Tuning the volume per atom of SnPb3S4 (P4/mmm) by share of S replaced by Te

For SnPb3S4 (P4/mmm), the share of S replaced by Te is sought at which the volume per atom equals 33.10 Å³ to within 0.40 Å³. The runs are done with PBE in Quantum ESPRESSO. Runs are available only at 0, 25, 50, 75 and 100 %.

A first calculation at 25 % yields 28.65 Å³. Since the value is too low and its trend unknown, the next run goes to 0 % and gives 26.61 Å³.

A linear estimate from the last two results puts the target near 80 %. The closest setting is 75 %, which gives 33.07 Å³. The target of 33.10 Å³ is met within the tolerance, and the search is complete.